Calculations with PBEsol in VASP 6.6.1 are used to find the strain along [11-20] under uniaxial stress at which TiSn3S8 (R-3m) has a volume per atom of 22.23 Å³, within 0.02 Å³. Only the settings 0, +1, +2 and +3 % are supported for runs.

The first run, at +3 %, gives 22.55 Å³. The result is too high, and because stretching a crystal usually gives it more volume, the search moves to +1 %. This run gives 22.33 Å³. A straight line through the last two runs reaches the target at about +0.1 %. The nearest available setting is 0 %, which gives 22.22 Å³. The target of 22.23 Å³ is met within the tolerance after three runs.